The task is to locate the biaxial strain in its plane at which ZrTiTe4 (single layer) reaches a mean nearest-neighbour distance of 2.7798 Å, with a tolerance of 0.0010 Å. Calculations were done with PBEsol in GPAW 26.7.0. Runs are available only at -3, -1.5, 0, +1.5 and +3 %.

Run 1 was made at 0 % and gave 2.7835 Å.

The value so far is too high. Since stretching a crystal usually moves its atoms apart, the next run moves to -3 %, which gives 2.7715 Å.

From the last two points, a linear estimate places the target at about -0.9 %. The run at -1.5 %, the closest setting, returns 2.7769 Å.

Between -1.5 % and 0 %, which are adjacent settings, the results straddle the target of 2.7798 Å. Neither falls within tolerance, so the search stops with no setting found. -1.5 % comes closest with 2.7769 Å, and a straight line between the two results gives roughly -0.8 %.